### Strain along [001] under uniaxial stress as a control on the uniaxial stress of Nb3Au2 (I4/mmm)

We ask at which strain along [001] under uniaxial stress the uniaxial stress of Nb3Au2 (I4/mmm) reaches 4.502 GPa, within 0.600 GPa, and answer this with calculations using r2SCAN in VASP. We restrict the runs to -3, -1.5, +1.5 and +3 %, and no intermediate settings are computed.

The search starts at -3 %, where the result is -6.697 GPa. The search now has a value that is too low. Because more stretching needs more tensile stress, it turns to -1.5 %, and this run produces -3.132 GPa. From the last two runs, a linear estimate gives about +1.7 %. The nearest setting we can use is +1.5 %, which yields 2.700 GPa. The two most recent runs define a straight line that meets the target at about +2.4 %. The run at +3 %, the nearest available setting, gives 4.916 GPa. This is within the tolerance of the target value, so the search ends.